The lattice parameter c of AlIn2N3 (Cm) should reach 5.54 Å within 0.02 Å. The share of N replaced by Si is varied to find the point. Method: PET-OMat-S+D3(BJ), program: UPET. The available settings are 0, 4.17, 8.33 and 16.67 %. No others can be run.

First setting 4.17 %. The value comes out as 5.62 Å.
This is too high. One run does not show which way to go, so a second run is made at 16.67 %. It gives 5.91 Å.
A straight line through the last two runs reaches the target at about 0.7 %. The nearest available setting is 0 %. It gives 5.53 Å.
This lies within the tolerance. The search ends.